Which of 9 crystals of space group F-43m that contain nitrogen has an elastic constant C11 of 426.16 GPa, within 3.00 GPa? Runs with PBEsol in VASP test one candidate at a time.

Earlier calculations give the volume per atom of each candidate. The table lists them.

| candidate | volume per atom (Å³) |
|---|---|
| Hf5SiN8 | 12.17 |
| Si5CN8 | 7.75 |
| Si4GePbN8 | 9.58 |
| TiSi5N8 | 8.75 |
| HfSi5N8 | 9.15 |
| ZrSi5N8 | 9.20 |
| HfSi4GeN8 | 9.38 |
| Hf5GeN8 | 12.47 |
| TiSi4GeN8 | 8.99 |

The choice uses a trend seen before in crystals of space group F-43m that contain nitrogen. Crystals of this kind with a larger volume per atom mostly have a lower elastic constant C11.

1. Si4GePbN8 is calculated first. The elastic constant C11 is 371.86 GPa.
2. Below the target. Next candidate: TiSi5N8, with a smaller volume per atom of 8.75 Å³. Result: 450.08 GPa.
3. A straight line through the last two results puts the target at a volume per atom of about 9.00 Å³. Of the candidates left, TiSi4GeN8 comes nearest with 8.99 Å³, and it gives 425.72 GPa.

This is the crystal we were looking for. No further candidate is needed.